Finding the biaxial strain in the (001) plane that gives TiVSi4 (Amm2) a chosen mean nearest-neighbour distance

For TiVSi4 (Amm2), what biaxial strain in the (001) plane gives a mean nearest-neighbour distance of 2.531 Å within 0.003 Å? Calculations with PBEsol, done in VASP, will tell us. The calculations can only be run at the following settings: 0, +1.2, +2.4 and +3.6 %.

To start, we try +1.2 %, which gives 2.490 Å. The result so far is too low. Since stretching a crystal usually moves its atoms apart, the next setting should lie on the side that corrects this, so we ran +2.4 %, which gave 2.510 Å. A linear estimate from the last two runs puts the target at roughly +3.7 %. The nearest setting available is +3.6 %, and the run there yields 2.530 Å. The result at +3.6 %, 2.530 Å, is within the tolerance, so we stop here.